Which of 12 crystals that contain silicon has a formation energy of -0.594 eV/atom, within 0.100 eV/atom? We answer this by calculating the formation energy with rSCAN in VASP, one candidate after the other. The table below lists the mean nearest-neighbour distance of every candidate, as known from earlier calculations.

```
candidate	structure	mean nearest-neighbour distance (Å)
SiO2	Ima2	1.60
SiSb2	Pa-3	2.78
SiGe5Sn4	R3m	2.58
NiPdPt2Si2	P-4m2	2.41
Si4Sn5C7	P3m1	2.04
RuSi	CsCl type	2.53
HfNi2Si2	I4/mmm	2.37
Sc2Si2O7	Fd-3m	1.84
Ni7Si4	P-6m2	2.29
Si2GeSnO8	Pmmm	1.83
SiGe	wurtzite	2.40
SrSi2Ge2	P-3m1	2.61
```

In earlier results for crystals that contain silicon, the formation energy has mostly been higher where the mean nearest-neighbour distance is larger, so the mean nearest-neighbour distance serves as a guide for picking candidates. The search begins with Si2GeSnO8, whose formation energy is -2.239 eV/atom. Too low, so we choose a larger mean nearest-neighbour distance. The next candidate is HfNi2Si2 (2.37 Å), which gives -0.784 eV/atom. Fitting a straight line to the last two results places the target at a mean nearest-neighbour distance of about 2.44 Å. NiPdPt2Si2, at 2.41 Å, is the closest of those left, and its result is -0.640 eV/atom. This crystal therefore meets the target of -0.594 eV/atom, and the search is complete after three runs.